The search covers 10 crystals that contain magnesium and seeks a formation energy of -2.894 eV/atom, within 0.100 eV/atom, using MACE-MPA-0 in MACE for one candidate after another.

Earlier calculations give the volume per atom of each candidate, as the following table lists.

| candidate | volume per atom (Å³) |
|---|---|
| Mg2Pb (antifluorite) | 27.544 |
| LaLuMgSe4 (I4mm) | 26.087 |
| MgZnCd2Se4 (I-4) | 27.668 |
| Mg7ZnSe8 (Cmmm) | 20.651 |
| MgZnCd2S2O2 (Amm2) | 19.692 |
| MgHgS2 (R3m) | 25.148 |
| Ca2MgO3 (P-3m1) | 12.574 |
| MgBe3Ge4P8 (C2) | 18.819 |
| MgHfTa2O8 (P2) | 11.909 |
| LaMg (CsCl type) | 31.159 |

The search relies on a trend from earlier results for crystals that contain magnesium: where the volume per atom is larger, the formation energy is mostly higher as well.

LaMg comes first and gives -0.117 eV/atom.

Too high. A candidate with a smaller volume per atom follows, namely Ca2MgO3 at 12.574 Å³, and yields -2.942 eV/atom.

The crystal therefore fits the target, which ends the search.